### Finding the biaxial strain in the (0001) plane that sets the strain normal to the plane of RhTe2 (CdI2 type)

Question: at which biaxial strain in the (0001) plane does the strain normal to the plane of RhTe2 (CdI2 type) reach 2.791 %, within 0.300 %? We answer this with PBEsol calculations in the unnamed plane-wave code. Runs are only possible at -2.4, -1.2, +1.2 and +2.4 %.

At +2.4 %, the first calculation gives -2.581 %. The search stands at a value that is too low. It is known that a crystal that is stretched in a plane usually gets thinner across it. Following that, the next setting is +1.2 %. It gives -1.294 %. From a linear estimate, the target lies at about -2.6 %. We pick -2.4 %, the nearest available setting, and get 2.823 %. The result falls within the tolerance. The search is done, with three runs in total.